The aim is to find which of 10 crystals that contain bismuth has a band gap of 1.4 eV, to within 0.1 eV. The band gap is calculated for one candidate at a time with PW91 in Quantum ESPRESSO. All structures used here had previously been relaxed with PBEsol. Known values of mean atomic mass for the candidates are as follows.

| candidate | structure | mean atomic mass (u) |
|---|---|---|
| La2MgBiO6 | R-3 | 61 |
| KLiBi2O6 | R32 | 56 |
| BiPO4 | Cmcm | 51 |
| Bi3Sb5 | R3m | 154 |
| Ba2NbBiO6 | Pmm2 | 67 |
| InBi | P4/nmm | 162 |
| K2AuBiI6 | Fm-3m | 125 |
| PdBi | NiAs type | 158 |
| ScBiTeO2 | I4mm | 83 |
| Sr2TaBiO6 | Pmm2 | 66 |

The choice is guided by earlier results for crystals that contain bismuth: in these, the band gap is mostly smaller where the mean atomic mass is higher.

The first calculation, for Sr2TaBiO6, gives a band gap of 1.8 eV. Too high, so ScBiTeO2 is chosen next for its higher mean atomic mass of 83 u. Its result is 0.7 eV. The last two results, joined by a straight line, reach the target at a mean atomic mass of approximately 72 u. The next candidate is therefore Ba2NbBiO6 (67 u), giving 1.4 eV. This is the crystal that matches 1.4 eV, so the search finishes here.